# A target estimated Vickers hardness among crystals of three elements

Among 10 crystals of three elements, the aim is to find one with an estimated Vickers hardness of 5.03 GPa, within 0.10 GPa, calculating one candidate at a time with PBEsol in GPAW 26.7.0. Listed in the following table is the mean nearest-neighbour distance of each candidate, as obtained in earlier calculations.

```
candidate  structure  mean nearest-neighbour distance (Å)
In5SbAs4        Imm2                                 2.65
Si2Ge3Sn       I-4m2                                 2.46
Ga3InAs4       P-4m2                                 2.49
Ga3In2As5         C2                                 2.50
In5Sb2As3       Imm2                                 2.66
GaAlSb2        P-4m2                                 2.65
Al3BP4         P-43m                                 2.16
Al3GaSb4       P-43m                                 2.66
Al2GaAs3          Cm                                 2.46
Ga2AsP         P-4m2                                 2.41
```

As earlier results for crystals of three elements show, those with a larger mean nearest-neighbour distance tend to have a lower estimated Vickers hardness, which serves as a guide in choosing candidates. First, Si2Ge3Sn is calculated, giving an estimated Vickers hardness of 6.95 GPa. Next comes In5SbAs4, chosen for its larger mean nearest-neighbour distance of 2.65 Å because the last result was too high, and it yields 3.87 GPa. The result is too low, so the next candidate should have a smaller mean nearest-neighbour distance: Ga3In2As5, at 2.50 Å, which gives 5.01 GPa. This crystal is therefore the one that was sought.